**Finding the share of P replaced by Sb that gives AlBPN (P3m1) the density we want**

Our goal here is a density of 3.356 g/cm³ for AlBPN (P3m1), within 0.200 g/cm³. We vary the share of P replaced by Sb and calculate each setting with r2SCAN in VASP 6.6.1. The runs are limited to 0, 33.3, 66.7 and 100 %, and nothing in between.

The first run, at 0 %, gives 3.001 g/cm³. Starting at an end of the range, we get a value that is too low. That leaves one direction to search in. 66.7 % comes next and gives 4.453 g/cm³. We now have the target between 0 % and 66.7 %, so the next run is at 33.3 %. It gives 3.804 g/cm³. We end up stuck between 0 % and 33.3 %. They are neighbours, and 3.356 g/cm³ lies between their results, yet neither is within the tolerance. 0 % comes closest with 3.001 g/cm³. A straight line between the two puts the target at roughly 15 %.